Which of the crystals that contain selenium meets a set band gap

The goal is a band gap of 1.4 eV, within 0.1 eV, among 14 crystals that contain selenium. Each candidate is calculated in turn, using PBEsol+D3(BJ) in Quantum ESPRESSO. All crystal structures used here come from an earlier relaxation with PBE. Known values of mean atomic mass for all candidates:

```
candidate             mean atomic mass (u)
Mg2SeS (P4/mmm)                         40
MgSe (rock salt)                        52
In2CuAgSe4 (I-4)                        90
In2CuAgSe4 (Aem2)                       90
K3SbSe4 (R3c)                           69
Cd2SeS (R3m)                            84
LiGaSeS (P3m1)                          47
Al2CdSe4 (spinel)                       69
Ba4Cu2Se3O3 (Cm)                        80
NaLi2Ga3Se3S3 (P31m)                    48
ZnCdTeSe (P3m1)                         96
Cu4SeS3 (P3m1)                          54
Mg3CdSe4 (P-43m)                        63
Zn3CdSe4 (P-43m)                        78
```

Among crystals that contain selenium, a higher mean atomic mass has mostly gone with a smaller band gap in earlier results, and the search uses this as a guide.

The first candidate is ZnCdTeSe, with a band gap of 0.5 eV. The value lies below the target. Next is K3SbSe4, whose mean atomic mass of 69 u is lower, and it gives 1.3 eV. With this result, the crystal that was looked for is found after two runs.